### Target volume per atom of TiNbMo2 (Imm2): scan over strain along [100] under uniaxial stress

Calculations with PET-OMat-S in UPET 0.3.1 were run for TiNbMo2 (Imm2) to find the strain along [100] under uniaxial stress giving a volume per atom of 16.447 Å³, within 0.010 Å³. Calculations were possible only at -1.6, -0.8, 0, +0.8 and +1.6 %, so the search was restricted to these settings.

The first run, at 0 %, gave 16.495 Å³. So far the value had been too high. It is established that stretching a crystal usually gives it more volume, so -0.8 % was chosen for the next run, and it gave 16.446 Å³. With this result inside the tolerance, the search was complete after two runs. By interpolating between the runs, we estimated that exactly 16.447 Å³ lay at about -0.784 %.